Worked example: the biaxial strain in the (001) plane at which Ba2TiSnO6 (P4/mmm) reaches a given minimum direct gap

The task is to find the biaxial strain in the (001) plane at which Ba2TiSnO6 (P4/mmm) has a minimum direct gap of 2.78 eV, within 0.02 eV. Each trial is a PBE calculation in the unnamed code. The calculations can be carried out only at the following settings: -1.6, -0.8, 0, +0.8 and +1.6 %.

A first calculation at 0 % yields 2.68 eV.

Too low so far. To learn which way the value moves, we add a run at -0.8 %, which yields 2.77 eV. This is within the tolerance, so the search stops here.